# A target volume per atom among crystals of space group P2/m

The search covers 14 crystals of space group P2/m. The goal is a volume per atom within 0.800 Å³ of 27.255 Å³, computed with SevenNet-l3i5 in SevenNet for one candidate after another.

The table lists the known mean atomic mass of every candidate.

<table>
<tr><th>candidate</th><th>mean atomic mass (u)</th></tr>
<tr><td>GaInTeSe</td><td>97.8</td></tr>
<tr><td>TaNbSe5</td><td>95.5</td></tr>
<tr><td>CoNi2IrSi8</td><td>49.4</td></tr>
<tr><td>Al6CoCu4Ru</td><td>48.0</td></tr>
<tr><td>GaCd4CuO6</td><td>56.6</td></tr>
<tr><td>MnCoB8</td><td>20.0</td></tr>
<tr><td>Pb6Se5S</td><td>139.2</td></tr>
<tr><td>Mg2ZnCd3O6</td><td>45.6</td></tr>
<tr><td>TiSi3O8</td><td>21.7</td></tr>
<tr><td>RbLuMg4Sb4</td><td>84.5</td></tr>
<tr><td>Cd6Se5S</td><td>91.8</td></tr>
<tr><td>MgZnSi2O6</td><td>24.2</td></tr>
<tr><td>Co3Ni2Cu3</td><td>60.6</td></tr>
<tr><td>Al6CoNiCu4</td><td>44.5</td></tr>
</table>

In earlier results on crystals of space group P2/m, the volume per atom was mostly larger for those with a higher mean atomic mass. This trend guides the choice. Cd6Se5S is calculated first and gives 23.290 Å³. The last result is below the target, so GaInTeSe follows, whose mean atomic mass of 97.8 u is higher. It yields 27.055 Å³. After two runs, GaInTeSe reaches 27.055 Å³, close enough to 27.255 Å³.